The task is to pick from 15 crystals that contain selenium the one whose Young's modulus is 52.3 GPa, to within 1.0 GPa. Each candidate in turn is calculated with MACE-MPA-0+D3(BJ), using MACE.

From earlier calculations, the candidates have these formation energies:

| candidate | structure | formation energy (eV/atom) |
|---|---|---|
| BeCd3Se2S2 | Cmm2 | -0.67 |
| Bi4Sb4TeSe5S6 | Pm | -0.38 |
| W2Mo2TeSe7 | Pm | -0.59 |
| BiSb3Te3Se3 | Cm | -0.25 |
| BaSrSeO | P4/mmm | -2.21 |
| Ga3InTeSe3 | P3m1 | -0.49 |
| Al2SeS | R3m | -0.77 |
| SnSeS | P3m1 | -0.47 |
| Zr2Hf3Se7S3 | P3m1 | -1.46 |
| Al4Ga2In2Te3Se5 | Pm | -0.48 |
| P8TeSe11 | P1 | 0.03 |
| ZrTiSe2S2 | P3m1 | -1.37 |
| ScSiSe3 | R-3 | -1.11 |
| Al6In2Te2Se3S3 | P3m1 | -0.54 |
| Sn4SeS7 | P3m1 | -0.53 |

Among crystals that contain selenium, those with a higher formation energy mostly have a lower Young's modulus, according to earlier results. The search follows this. BaSrSeO is tried first. Its Young's modulus is 74.1 GPa. Since the value is too high, the next candidate has a higher formation energy. That is ZrTiSe2S2, with -1.37 eV/atom. Its result is 52.5 GPa. The target was 52.3 GPa, and this crystal meets it. We stop after two runs.